Selection of a crystal by density of states near the Fermi level among crystals of space group F-43m

Which of 15 crystals of space group F-43m has a density of states near the Fermi level of 0.62 states/eV per atom within 0.03 states/eV per atom? Candidates are calculated one after the other with LDA in SIESTA. The input structures were relaxed with r2SCAN prior to this work. The following table lists the candidates with their mean atomic masses, which are known beforehand.

| candidate | mean atomic mass (u) |
|---|---|
| Li2GaAu | 70.14 |
| MnCoIrGe | 94.68 |
| CsRbAgAuCl6 | 73.59 |
| NaSrNbBiO6 | 50.85 |
| BaSrZrVO6 | 46.31 |
| ZrZnNi4 | 65.23 |
| MnCoAuGe | 95.87 |
| BaNaNbBiO6 | 55.82 |
| NaCaNbBiO6 | 46.09 |
| MnCoRhGe | 72.35 |
| ZrInNi4 | 73.47 |
| ZrNi4Sn | 74.12 |
| BaSrHfVO6 | 55.04 |
| ZrNi4Cu | 64.92 |
| MnCoPtGe | 95.40 |

Among crystals of space group F-43m, a higher mean atomic mass has mostly been found together with a higher density of states near the Fermi level in earlier results. This trend is used to select candidates.

First run: ZrInNi4, with a density of states near the Fermi level of 0.87 states/eV per atom. Too high. Moving to a lower mean atomic mass, the next run is BaNaNbBiO6 (mean atomic mass 55.82 u), with a result of 0.18 states/eV per atom. A straight line through the last two results puts the target at a mean atomic mass of about 67.08 u. Of the remaining candidates, ZrZnNi4 comes nearest (65.23 u), and it gives 0.62 states/eV per atom. This crystal is the one sought, and the search ends.